## Search over strain along [1-100] under uniaxial stress for a target minimum direct gap of GaAlP2 (P3m1)

Using VASP 6.6.1 with G0W0@PBE, I looked for the strain along [1-100] under uniaxial stress at which the minimum direct gap of GaAlP2 (P3m1) came to 2.27 eV, allowing a deviation of 0.01 eV. The geometries came from an earlier relaxation with PBEsol. I was limited to runs at -1, 0, +1 and +2 %, so no intermediate settings were tried.

The starting point was 0 %, and the run there gave 2.49 eV. The value was above the target, but a single run gave no direction, so I tried +1 % as well. That gave 2.39 eV. Drawing a straight line through the last two results put the target at roughly +2.2 %, so I ran the closest available setting, +2 %. It gave 2.27 eV. That matched the target of 2.27 eV within the tolerance, so I stopped.

The table below lists every run from above, in the order it was made.

```
strain (%)  minimum direct gap (eV)
0                              2.49
1                              2.39
2                              2.27
```